Question: which of 11 crystals of space group I4_1/amd has a mean nearest-neighbour distance of 3.08 Å, within 0.04 Å? The mean nearest-neighbour distance is calculated for one candidate at a time with vdW-DF-cx in SIESTA.

Each candidate's mean atomic mass is already available:

```
candidate	mean atomic mass (u)
ZrO2	41.07
TiO2	26.62
HfSiO4	45.10
Cu2GeO4	37.67
SiO2	20.03
NaBiS2	74.02
LaSi2	65.03
SnO2	50.24
Ge	72.63
CaSi2	32.08
Sn	118.71
```

The choice of candidate relies on earlier results for crystals of space group I4_1/amd, in which a higher mean atomic mass mostly came with a larger mean nearest-neighbour distance.

First run on NaBiS2: 2.84 Å. Being below the target, this result points to a crystal with a higher mean atomic mass. Sn, whose mean atomic mass is 118.71 u, gives 3.06 Å. The target was 3.08 Å, and this crystal meets it. Search stopped after two runs.